For LiCl (rock salt), I searched for the biaxial strain in the (001) plane that gives a volume per atom of 17.499 Å³, within 0.040 Å³. The runs used PBE in GPAW. I can only run it at 0, +1.2, +2.4 and +3.6 %.

The first run, at 0 %, gives 17.015 Å³. The current value is too low. The relevant fact here is that stretching a crystal usually gives it more volume. Following it, the next setting is +2.4 %. That run gives 17.513 Å³. That is close enough to the target of 17.499 Å³, and I stopped there.